At what strain along [111] under uniaxial stress does BP (zinc blende) reach a mean nearest-neighbour distance of 1.958 Å, to within 0.001 Å? I run PBEsol calculations in VASP 6.6.1 to answer that. Keep in mind that the setup allows -1, 0, +1 and +2 % and nothing else.

I start at -1 % and get 1.944 Å.

So far the value comes out too low. I choose +1 % next because stretching a crystal usually moves its atoms apart, and it gives 1.960 Å.

The results at -1 % and +1 % lie on either side of the target, so 0 % is next. It gives 1.958 Å.

This meets the target 1.958 Å within the tolerance, so no further runs are needed.